Among 12 films with (010) faces, one with an electron affinity of 4.3 eV, within 0.1 eV, is sought. Each candidate gets a separate PBE0@PBE calculation in GPAW. Structures come from a prior relaxation with PBE. Earlier calculations give the band gap of each candidate:

```
candidate,crystal structure,film,band gap (eV)
SiCO4(010),Cc,7.8 Å,8.5
Zn2SeS(010),Pmc2_1,6.8 Å,3.6
Ga3SbAsP(010),Cm,8.2 Å,2.3
Mg3CdO4(010),C2/m,7.7 Å,3.0
TaNbO5(010),Cm,9.6 Å,4.8
AlGa2As3(010),Imm2,18.3 Å,2.3
Ca2BrF3(010),–,"8 Å, Br at the surface",4.7
AlAgSeS(010),Cc,8.3 Å,3.5
Al2GaInN4(010),Cm,8.1 Å,3.2
AlGaInP3(010),Cm,8.0 Å,2.8
SiO2(010),Cc,4.4 Å,8.0
Ga5AsP4(010),Cm,5.9 Å,1.8
```

For films with (010) faces, earlier results show band gap and electron affinity mostly moving in opposite directions. A larger band gap therefore points to a smaller electron affinity.

1. The first candidate is Ga3SbAsP(010), with an electron affinity of 3.3 eV.
2. The value falls short of the target, which points to a smaller band gap. Ga5AsP4(010), with 1.8 eV, gives 4.3 eV.

This is the crystal the search was looking for.